Finding a target band gap among crystals that contain titanium

Calculations with AM05+U in VASP 6.6.1 are used to identify which of 10 crystals that contain titanium reaches a band gap of 2.35 eV, within 0.09 eV, by taking the candidates one at a time. The structures used here were not relaxed with the same method but had been relaxed beforehand with PBE. The mean atomic mass is already known for every candidate, and the table below lists it.

```
candidate   structure  mean atomic mass (u)
La2TiBiO6      P4/mmm                  63.1
Ba2HfTiO6      P4/mmm                  59.7
Ba2ZrTiO6      P4/mmm                  51.0
La2TiRuO6      P4/mmm                  52.3
Ba2TiPbO6      P4/mmm                  62.6
Ti2N2O         Cmc2_1                  27.9
HfTiO4          I-4m2                  48.4
Ti2O        CdI2 type                  37.2
Ba2TiSnO6      P4/mmm                  53.7
NaLaZrTiO6       P2/m                  39.7
```

Earlier results for crystals that contain titanium show that those with a higher mean atomic mass mostly have a smaller band gap. This trend guides the choice of which candidate to try next. Taking Ba2TiPbO6 first, we obtain 0.00 eV. Because the last value is too low, the next candidate should have a lower mean atomic mass. Ti2O, at 37.2 u, is chosen and yields 0.00 eV. That result is too low, so a crystal with a lower mean atomic mass comes next: Ti2N2O, whose mean atomic mass is 27.9 u. It gives 2.28 eV. With that, the search is over, since this crystal matches the target within the tolerance after three runs.